## Finding the biaxial strain in the (010) plane that gives Li3Al2Bi2 (C2/m) a chosen mean nearest-neighbour distance

Here we search for one setting. What biaxial strain in the (010) plane brings the mean nearest-neighbour distance of Li3Al2Bi2 (C2/m) to 2.79 Å? We accept any result within 0.01 Å. The runs use VASP with PBEsol. The available settings are -1, 0, +1 and +2 %. No values in between can be computed here.

We start at +2 %. The result is 2.83 Å. So far the value is too high. Since stretching a crystal usually moves its atoms apart, the search moves to +1 %. That run gives 2.82 Å. Right direction, too small a step. We continue to -1 %. There the value is 2.79 Å. This is within the tolerance, and the search ends. In total we made three runs.